For Ge3C (P-4m2), which share of Ge replaced by Ga gives a lattice parameter a of 3.595 Å, within 0.005 Å? I find out by running PBEsol calculations in GPAW 26.7.0. I can only run the calculations at 0, 4.17, 8.33 and 16.67 %, so the answer must be picked from these settings.

I start at 0 % and get 3.621 Å.

Because the first setting was already the last one available in its direction, a value that is too high leaves me with one side to search. I pick 8.33 % and obtain 3.574 Å.

The linear estimate from the last two runs is about 4.6 %. I use 4.17 %, the nearest available setting, which gives 3.596 Å.

The result lies within the tolerance, so I am done after three runs.